Using HSE06 in the unnamed plane-wave code, I calculated the density of states near the Fermi level for one candidate at a time, to find which of 9 crystals that contain titanium reaches 0.22 states/eV per atom within 0.02 states/eV per atom. As a starting point, here are the mean nearest-neighbour distances of the candidates from earlier calculations.

```
candidate           mean nearest-neighbour distance (Å)
HfTiSi3Ge (C2)                                     2.60
TiCu4Ag (F-43m)                                    2.57
Ti3N (P6_322)                                      2.06
Ti2Pd3MoGe3 (Amm2)                                 2.53
Hf3TiN4 (Pmmm)                                     2.21
Ti4W5 (P-3m1)                                      2.59
Ti4CN3 (I4/mmm)                                    2.09
Ti2NiMo (P4/mmm)                                   2.66
Ti5Ir3 (P4/mmm)                                    2.68
```

The search was guided by a trend seen in earlier results for crystals that contain titanium, namely that a larger mean nearest-neighbour distance mostly comes with a higher density of states near the Fermi level.

The first candidate was Ti2NiMo, for which the density of states near the Fermi level came out as 0.67 states/eV per atom.

That is too high, so I took a crystal with a smaller mean nearest-neighbour distance next: Hf3TiN4, with a mean nearest-neighbour distance of 2.21 Å. It gave 0.27 states/eV per atom.

From a linear estimate through the last two results, a mean nearest-neighbour distance of about 2.15 Å would be needed. The nearest candidate left was Ti4CN3, at 2.09 Å, giving 0.23 states/eV per atom.

This is the crystal I was looking for, so the search ends here.